For TaNbN2 (Pmm2), the aim is a lattice parameter b of 2.9417 Å within 0.0009 Å, reached by varying the pressure. The runs use PBE in CP2K. Runs can be carried out at 0, 1.5, 3 and 6 GPa, and at no other setting.

The opening run is made at 0 GPa and gives 2.9513 Å.

The value obtained so far is too high. Since pressure usually shortens the lattice parameters, the next run uses 1.5 GPa, which gives 2.9466 Å.

A straight line through the last two runs reaches the target at about 3.1 GPa. The nearest available setting is 3 GPa, which gives 2.9419 Å.

This satisfies the tolerance, which concludes the search.